One at a time, 16 crystals of space group Cm are examined with PBEsol+D3(BJ) in GPAW to find a crystal whose band gap comes to 0.36 eV, within 0.03 eV. The atomic positions and cell shapes come from a prior relaxation at the r2SCAN+D3(BJ) level.

As a guide, the following table gives the mean atomic mass of each crystal, already known.

```
candidate,mean atomic mass (u)
Bi3SbTe4S2,132.32
Ga4Te2SeS,80.64
SnSeS,76.58
GeSnBi4Se8,118.50
In2SeS,85.17
GaB4As2N3,30.48
Ga2AsI,85.32
In8Te2Se3S3,94.18
Bi3SbTe5S,141.88
Ga2InTeSe2,89.97
Al8Te2Se3S3,50.26
BiSbS3,85.38
Ga4Se3S,68.48
Ga8Te2Se3S3,71.63
AlB4P2N3,17.42
BiSbTe3,142.71
```

In crystals of space group Cm, as earlier calculations show, a higher mean atomic mass mostly coincides with a smaller band gap. The search takes this tendency as its guide.

The first calculation, for In2SeS, yields 1.08 eV. The last result lies above the target, which points to a crystal with a higher mean atomic mass. BiSbTe3, at 142.71 u, produces 0.28 eV. The target should lie near a mean atomic mass of 136.96 u, by a straight line through the last two results. Bi3SbTe4S2 has 132.32 u, the nearest value left. The calculation gives 0.35 eV. Bi3SbTe4S2 meets the target with 0.35 eV, after three runs.